## Finding the biaxial strain in the (0001) plane that gives Mg5Zn3O8 (R3m) the wanted minimum direct gap

In this exercise, the biaxial strain in the (0001) plane is varied until the minimum direct gap of Mg5Zn3O8 (R3m) lies within 0.01 eV of 1.92 eV. The minimum direct gap is calculated with PBE in Quantum ESPRESSO 7.5. Keep in mind that calculations are possible at -1, -0.5, 0, +0.5 and +1 % only.

The search begins at -0.5 %, which gives 1.90 eV.

Next, to find out which way to move from a value that is too low, we run at -1 %: 1.93 eV.

Since this is within the tolerance, no further runs are needed. In total the search took two runs.

For exactly 1.92 eV, interpolation between the runs gives a setting of about -0.833 %.